The volume per atom of ZnBeTeSe (P3m1) as a function of biaxial strain in the (0001) plane

To determine the biaxial strain in the (0001) plane that gives ZnBeTeSe (P3m1) a volume per atom of 23.5 Å³ (within 0.1 Å³), I performed calculations with PBE in Quantum ESPRESSO 7.5. Calculations are available only at the following settings: -1.5, -0.75, 0, +0.75 and +1.5 %.

I started the search at 0 %, where the value comes out as 23.1 Å³.

The search has so far produced a value that is too low. As stretching a crystal usually gives it more volume, the setting to try next is +1.5 %. Its result is 23.7 Å³.

The straight line through the previous two results meets the target near +1.00 %. I chose +0.75 % as the closest setting and obtained 23.4 Å³.

That is close enough to 23.5 Å³, and the search is complete.